This part of the data set records a search for the share of S replaced by Se that brings the effective hole mass of Mg2GaAgS4 (Pmn2_1) to 0.63 mₑ, to within 0.02 mₑ, using calculations with r2SCAN in VASP 6.6.1. The settings available for runs are 37.5, 50, 87.5 and 100 %, and each run uses exactly one of them.

At 37.5 %, the starting point, the calculation yields 1.26 mₑ. The search began at one end of the settings, where the result turned out too high. Only one direction was left open after that, and the following run, at 50 %, gave 1.00 mₑ. Since the last change helped but did not go far enough, the next calculation is placed at 87.5 %, beyond the previous setting. It gives 0.68 mₑ. The last step went in the right direction but not far enough, so the next run is made further on, at 100 %, and gives 0.64 mₑ. The result falls within the tolerance around the target 0.63 mₑ, which ended the search after four runs.